Tuning the density of CuAgS (Cmcm) by pressure

Using Quantum ESPRESSO 7.5 with PBEsol, the search determines the pressure at which the density of CuAgS (Cmcm) equals 8.0 g/cm³, within a tolerance of 0.1 g/cm³. No runs can be made between the listed settings, which are 0, 5, 10, 15 and 20 GPa.

The first run, at 0 GPa, gives 6.4 g/cm³. It is known that pressure raises the density. With the value so far too low, the workflow continues on the side this indicates and calculates 5 GPa, which yields 7.2 g/cm³. Following a straight line through the previous two runs, the target should lie near 10.0 GPa. The nearest setting that can be used is 10 GPa, and it yields 8.0 g/cm³. This result lies within the tolerance around the target of 8.0 g/cm³, so the search stops here after three runs.